Which biaxial strain in the (111) plane gives the wanted minimum optical phonon frequency for CaO (rock salt)

This search looks for the biaxial strain in the (111) plane that gives CaO (rock salt) a minimum optical phonon frequency of 293 cm⁻¹. The tolerance is 2 cm⁻¹. Each run uses r2SCAN in the unnamed plane-wave code. Only -1.6, -0.8, +0.8 and +1.6 % can be used. Other settings are not available for runs.

First run: at -1.6 %, the value is 299 cm⁻¹.

No setting lies past the one used first. That first value was too high. The search can therefore move in one direction only. It moves to +0.8 %, which gives 275 cm⁻¹.

The last two runs define a straight line. It meets the target near -1.00 %. The run is made at -0.8 %, the nearest setting, and gives 292 cm⁻¹.

With 292 cm⁻¹ at -0.8 %, the target of 293 cm⁻¹ is reached. That took three runs.